## Finding the pressure that gives Ga4Te3S3 (Immm) a chosen lattice parameter a

The lattice parameter a of Ga4Te3S3 (Immm) is to reach 3.7116 Å within 0.0070 Å. The pressure needed is found by calculations with LDA in SIESTA. Of all settings, only 0, 1, 2 and 4 GPa can be used for runs.

Starting at 0 GPa, the result is 3.7630 Å.

As pressure usually shortens the lattice parameters, a value that is too high points to 1 GPa. That run gives 3.7426 Å.

The last two runs, joined by a straight line, put the target near 2.5 GPa. At 2 GPa, the closest setting available: 3.7246 Å.

Moving further the same way, to 4 GPa, gives 3.6908 Å.

No setting meets the target of 3.7116 Å. The neighbouring settings 2 GPa and 4 GPa bracket it, but neither is within tolerance. Closest is 2 GPa with 3.7246 Å. A linear interpolation reaches the target at about 2.8 GPa.

Runs in chronological order:

| pressure (GPa) | a (Å) |
|---|---|
| 0 | 3.7630 |
| 1 | 3.7426 |
| 2 | 3.7246 |
| 4 | 3.6908 |